### Tuning the volume per atom of SiGe2SnO8 (P-1) by biaxial strain in the (001) plane

At what biaxial strain in the (001) plane is the volume per atom of SiGe2SnO8 (P-1) equal to 9.942 Å³, within 0.020 Å³? CHGNet 0.3.0 calculations in the chgnet package give the answer. The search is limited to -1, 0, +1 and +2 %, as runs at other settings are not possible.

A run at +2 % yields 10.173 Å³. So far the result is too high. Because stretching a crystal usually gives it more volume, the search moves to +1 %, which gives 10.050 Å³. A linear estimate from the last two runs puts the target near +0.1 %. The closest setting, 0 %, gives 9.928 Å³. That result is close enough to 9.942 Å³. The search stops after three runs.